# Finding the biaxial strain in the (0001) plane that gives Nb2C (CdI2 type) a chosen strain normal to the plane

Which biaxial strain in the (0001) plane gives Nb2C (CdI2 type) a strain normal to the plane of −0.32 %, within 0.06 %? To find out, we calculate the strain normal to the plane with PBE in CP2K 2026.2 at several settings. The choice is restricted to -1, -0.5, +0.5 and +1 %, since these are the only settings at which a run can be made.

At −0.5 %, the starting point, the result is 0.31 %.

So far the value is too high. Physics gives a clear hint here: a crystal that is stretched in a plane usually gets thinner across it. Following that hint, we move to +0.5 % and obtain −0.30 %.

This result lies within the tolerance, which completes the search.